Using CP2K 2026.2 with PBE+D3, we determine the pressure at which the density of Cs2O (R-3m) comes to 4.44 g/cm³, allowing a tolerance of 0.03 g/cm³. Runs are limited to 0, 0.5, 1 and 1.5 GPa, and no intermediate settings are available.

The first run, at 0.5 GPa, gives 4.65 g/cm³.

So far the value is too high. It is known that pressure raises the density. The search therefore moves to 0 GPa, which gives 4.42 g/cm³. This agrees with the target of 4.44 g/cm³ within the tolerance, and the search ends after two runs.